### Which of the crystals that contain aluminium has the band gap we need

Here is how I searched 12 crystals that contain aluminium for a band gap of 3.252 eV, to within 0.100 eV. Each candidate was calculated separately with SCAN in VASP 6.6.1.

For each candidate, the formation energy is known from calculations done before:

```
candidate    structure  formation energy (eV/atom)
AlGaInP3          P3m1                       -0.48
La2YAlO6          P3m1                       -3.41
SrTiAl2O6        I-42m                       -3.17
AlGaInAs3         P3m1                       -0.41
AlP            WC type                       -0.15
Al5Sb2P3           R3m                       -0.44
LuScAl2Se6      P2_1/c                       -1.30
Sc3Al3Ga2Ni      P-62m                       -0.77
ScAl2InO6           Cm                       -3.01
LiAl2Pd        Heusler                       -0.78
SrAlGeH           P3m1                       -0.60
AlGaInSb3         P3m1                       -0.16
```

I chose with one rule in mind: for crystals that contain aluminium, earlier results show the formation energy and the band gap mostly move in opposite directions, so a higher formation energy points to a smaller band gap.

For AlGaInAs3, my first calculation, I got 0.396 eV.

As the last result was too low, the search moved to a lower formation energy and took La2YAlO6 (-3.41 eV/atom), giving 3.225 eV.

So this is the crystal I was looking for, and I stopped after two runs.